The aim is to find, among 10 crystals that contain magnesium, one with a band gap of 1.657 eV, to within 0.100 eV. Candidates are calculated one after another with LDA, using FLEUR MaX-R8.1. Structural relaxation was done first, with PBEsol, and the calculations here were run on the resulting structures. We already have the mean atomic mass for all candidates, as listed here.

```
candidate	structure	mean atomic mass (u)
Mg4Te2SeS	Pm	57.93
MgTi	CsCl type	36.09
Mg2In3As3	P4mm	77.23
MgPdSb	half-Heusler	84.16
Mg3Te2Se	P-6m2	67.85
Mg2HgTe2Se	I-4m2	97.23
Mg4ZnO5	I4/m	24.26
CaMgF4	P4/mmm	23.40
MgZnO2	I-42d	30.42
Mg2C	antifluorite	20.21
```

Among crystals that contain magnesium, a higher mean atomic mass has mostly gone with a smaller band gap in earlier results. The search uses this to pick candidates.

For MgPdSb, the first candidate, the result is 0.000 eV.

The result is too low. We move to a crystal with a lower mean atomic mass, Mg3Te2Se (67.85 u), which gives 0.420 eV.

That is below the target, so the next candidate has a lower mean atomic mass: Mg4Te2SeS, at 57.93 u. It gives 1.666 eV.

So this crystal meets the target 1.657 eV, and no further candidates need to be checked.